### Density across crystals that contain sulfur: locating a target value

The search covers 12 crystals that contain sulfur, looking for a density of 8.07 g/cm³ with a tolerance of 0.10 g/cm³. Each candidate is calculated separately with optB88-vdW in SIESTA. Known values of mean atomic mass for the candidates are as follows.

```
candidate            mean atomic mass (u)
Ge2SeS (R-3m)                       64.07
MnCu3Se2S2 (Cmm2)                   58.45
Bi2SO2 (R-3m)                       96.40
RbMg2AsS (I-4m2)                    48.21
Hf2TiNbS8 (Cmm2)                    62.85
Zn2HgSe2S (I-4m2)                   86.89
AgHgAsS3 (Cc)                       79.93
MgZnS2 (P-4m2)                      38.45
Rb2S (antifluorite)                 67.67
LaS (rock salt)                     85.48
MoS2 (P6_3/mmc)                     53.36
BaS (rock salt)                     84.70
```

Earlier results show a trend among crystals that contain sulfur: the mean atomic mass and the density mostly rise together, so a higher mean atomic mass points to a higher density. The candidates are chosen accordingly.

First, MoS2 is calculated, giving a density of 4.83 g/cm³. The next candidate, Zn2HgSe2S, has a higher mean atomic mass of 86.89 u, chosen because the last result was too low. Its result is 6.07 g/cm³. Since the result falls short of the target, the next choice is Bi2SO2, whose mean atomic mass of 96.40 u is higher. It yields 8.11 g/cm³. With this result the crystal sought is found, and no further candidates are examined.